The question here is at which biaxial strain in the (0001) plane the strain normal to the plane of AlGe2SbTe5 (P3m1) reaches 0.98 %, within 0.20 %. It is answered with rev-vdW-DF2 calculations in Quantum ESPRESSO 7.5. For this question the available runs cover -2, -1, +1 and +2 % only.

At -2 %, the starting point, the calculation yields 1.91 %.
So far the result is too high. It is known that a crystal that is stretched in a plane usually gets thinner across it, so +1 % is the natural next step, and it gives -1.00 %.
A linear estimate from the last two results puts the target near -1.0 %, so the next run is at -1 %, the closest setting available, and gives 0.98 %.
The result lies within the allowed deviation from the target, so the search ends after three runs.

The following table gathers all of these runs in the order in which they were carried out.

| strain (%) | normal strain (%) |
|---|---|
| -2 | 1.91 |
| 1 | -1.00 |
| -1 | 0.98 |